## Tuning the band gap of Ta2O5 (Cmmm) by biaxial strain in the (100) plane

Here we look for the biaxial strain in the (100) plane at which the band gap of Ta2O5 (Cmmm) equals 3.663 eV, within 0.006 eV, based on HSE06 calculations in the unnamed code. Runs are available only at the following settings: 0, +1.2, +2.4 and +3.6 %.

The search starts at 0 %, which gives 3.680 eV. Since the first value, taken at one end of the available settings, was too high, the remaining candidates all lie on a single side. Next comes +2.4 %, and it gives 3.625 eV. Drawing a straight line through the last two results puts the target near +0.7 %. The closest setting on offer is +1.2 %, and it gives 3.664 eV. This result is close enough to the target of 3.663 eV, and the search stops after three runs.

The table below lists all of these runs in the order in which they were made.

```
strain (%)  band gap (eV)
0                   3.680
2.4                 3.625
1.2                 3.664
```